ZnHg4Se5 (R3m): finding the strain along [0001] under uniaxial stress that gives the wanted volume per atom

This entry records a search over strain along [0001] under uniaxial stress for ZnHg4Se5 (R3m). The target is a volume per atom of 27.033 Å³, within 0.020 Å³, and each run is a Stillinger-Weber calculation in LAMMPS. The available runs cover -2, -1, 0, +1 and +2 % and nothing in between.

The run at −2 % comes out at 26.704 Å³. At this point the value was too low, and it is known that stretching a crystal usually gives it more volume. Following that, I tried 0 %, which gave 26.924 Å³. From a straight line through the last two runs I expect the target near +1.0 %, so I go to +1 %, the closest available. The result is 27.040 Å³. This result meets the target within the tolerance, and three runs were enough.